# Finding the strain along [0001] under uniaxial stress that gives SiGe3 (P3m1) the wanted volume per atom

For SiGe3 (P3m1), we search for the strain along [0001] under uniaxial stress that gives a volume per atom of 21.798 Å³ within 0.010 Å³, calculating each setting with PBEsol in VASP 6.6.1. Keep in mind that calculations are available only at -1.5, -1, -0.5 and 0 %, so the answer has to be one of these settings.

We start at -1.5 % and obtain 21.718 Å³. So far the result is too low. Recall that stretching a crystal usually gives it more volume. Following that, we try -0.5 % next and obtain 21.877 Å³. A straight line through the last two runs reaches the target at about -1.00 %. The nearest available setting is -1 %, which gives 21.797 Å³. That is close enough to the target of 21.798 Å³, and the search ends after three runs.